Here the task is to find which pressure gives GaIn2Te2Se (Immm) a lattice parameter b of 6.165 Å, within 0.007 Å, and PET-OMat-S calculations in UPET do the work. Keep in mind, though, that runs are possible at 0, 1, 2 and 3 GPa and nowhere in between.

The first run is at 3 GPa, and it comes out at 6.024 Å. What we have so far is too low. Physics helps here: pressure usually shortens the lattice parameters. Following that, the next setting is 2 GPa, and it gives 6.068 Å. From the last two runs, a straight line suggests about -0.2 GPa. So 0 GPa is next, being the nearest we have, and it comes out at 6.166 Å. So we have hit the target of 6.165 Å within the tolerance, and it took three runs in total.